## Looking through crystals that contain silicon for the required density

I have 10 crystals that contain silicon to choose from, and I want one with a density of 8.042 g/cm³ within 0.200 g/cm³. I compute the density for one candidate at a time, with PBEsol in VASP 6.6.1. Here is the mean atomic mass of every candidate, known in advance.

```
candidate	mean atomic mass (u)
Si2GeN4 (P2_1/m)	26.4
SiN2 (Pa-3)	18.7
GdAg3Si2 (P6/mmm)	89.5
MgCdSi2As4 (I-4)	61.6
SiGeO4 (I4_1/amd)	27.5
Co2Si3 (P-4c2)	40.4
HfSi2GeO8 (Pm)	36.3
Co2IrRuSi8 (Pmmm)	53.0
Si7GeSn2C2 (Cm)	44.2
Hf4Ta5VSi6 (P3)	114.9
```

To choose the next candidate, I relied on earlier results for crystals that contain silicon: in these, a higher mean atomic mass mostly comes with a higher density.

The first calculation, for Hf4Ta5VSi6, gives 11.735 g/cm³.

The value is above the target. I therefore chose MgCdSi2As4, with its lower mean atomic mass of 61.6 u, and got 4.341 g/cm³.

A straight line through the last two results puts the target at a mean atomic mass of about 88.3 u. Of the remaining candidates, GdAg3Si2 comes nearest (89.5 u), and it gives 8.136 g/cm³.

I therefore ended the search here, since this is the crystal I set out to find.